Setting the density of NiO2 (CdI2 type) by varying the strain along [0001] under uniaxial stress

Calculations with HSE06+D3 in VASP 6.6.1 are used to find the strain along [0001] under uniaxial stress at which the density of NiO2 (CdI2 type) equals 4.907 g/cm³ within 0.010 g/cm³. The choice is limited to -3, -1.5, 0, +1.5 and +3 %, since calculations are possible at these settings and at no others.

Starting at 0 %, the result is 4.978 g/cm³. It is known that stretching a crystal usually lowers its density. Because the current value is too high, the next run used +1.5 % and obtained 4.904 g/cm³. This is within the tolerance. The search is complete after two runs. By interpolation between runs, the exact value 4.907 g/cm³ corresponds to about +1.44 %.